We search 12 crystals of space group P4/mmm for one with an effective electron mass of 0.532 mₑ. A deviation of up to 0.010 mₑ is accepted. Each candidate is calculated in turn with PBEsol in Quantum ESPRESSO. Earlier calculations give the band gap of each candidate. The table lists them.

```json
[
  {"candidate": "YAl2InN4", "band gap (eV)": 0.92},
  {"candidate": "MgPbF4", "band gap (eV)": 3.65},
  {"candidate": "La2AlGaO6", "band gap (eV)": 3.37},
  {"candidate": "MgCdF4", "band gap (eV)": 3.78},
  {"candidate": "CsRbBa2Cl6", "band gap (eV)": 4.52},
  {"candidate": "K2ICl", "band gap (eV)": 4.24},
  {"candidate": "CsCuICl", "band gap (eV)": 0.35},
  {"candidate": "SrCa2AsBr3", "band gap (eV)": 1.21},
  {"candidate": "LaYAl2O6", "band gap (eV)": 3.09},
  {"candidate": "Ba2SrHf3O9", "band gap (eV)": 3.67},
  {"candidate": "YAlN2", "band gap (eV)": 0.48},
  {"candidate": "CaHfSO2", "band gap (eV)": 2.13}
]
```

Within crystals of space group P4/mmm, crystals with a larger band gap mostly show a larger effective electron mass. This comes from earlier results. It guides which candidate we try.

The first candidate is CsCuICl. Its effective electron mass comes out at 0.305 mₑ. The result is too low. The search moves to a larger band gap. The next candidate is CaHfSO2, at 2.13 eV. It yields 0.445 mₑ. By a straight line through the last two results, the target lies near a band gap of 3.24 eV. We take La2AlGaO6, whose band gap of 3.37 eV is closest among those left. It gives 0.531 mₑ. The value meets the target of 0.532 mₑ. The search ends with this crystal.